**Adjusting biaxial strain in the (010) plane to reach a target in-plane stress in BaSrHN (Cm)**

A series of PET-MAD-S 1.6+D3(BJ) calculations in UPET 0.3.1 was undertaken to establish the biaxial strain in the (010) plane at which the in-plane stress of BaSrHN (Cm) lies within 0.10 GPa of 0.70 GPa. Runs are possible at -2, -1, +1 and +2 % and at no other settings.

The initial run was made at -2 % and produced -1.45 GPa.

It is established that more stretching needs more tensile stress. Given that the value so far is too low, the next setting to examine is +1 %, and its result is 0.66 GPa. The search is therefore complete, having required two runs in total.